The aim is to find the pressure for which InP (zinc blende) has a linear thermal expansion coefficient at 300 K of 4.27 ×10⁻⁶/K, to within 0.20 ×10⁻⁶/K. Calculations with PBEsol, carried out in VASP, serve this purpose. Results can be obtained at 0, 2, 4 and 6 GPa, and at no other settings.

A first calculation is carried out at 6 GPa and returns 0.91 ×10⁻⁶/K. At the limit of the range the value obtained was lower than required. The search therefore moves inward to 2 GPa, for which the calculation gives 3.10 ×10⁻⁶/K.

Drawing a straight line through the two most recent runs gives an estimate of about -0.1 GPa. Of the available settings, 0 GPa lies nearest, and the run there gives 4.39 ×10⁻⁶/K. With this result the target of 4.27 ×10⁻⁶/K is met within the tolerance, and the search is complete.

The following table summarizes all runs in the order in which they were performed.

```
pressure (GPa)  linear thermal expansion at 300 K (×10⁻⁶/K)
6                                                      0.91
2                                                      3.10
0                                                      4.39
```